I search for the biaxial strain in the (001) plane that gives ZrTaNb2N4 (Pmm2) a density of 9.73 g/cm³ (tolerance 0.02 g/cm³), calculating with PET-MAD-S 1.6 in UPET. My calculations are restricted to -3, -2, -1 and 0 %, so the answer has to come from those runs.

First run at -2 %: 10.03 g/cm³. Stretching a crystal usually lowers its density. With the current value too high, that points me to 0 %, and the run there gives 9.74 g/cm³. The result matches the target of 9.73 g/cm³ closely enough, so I end the search.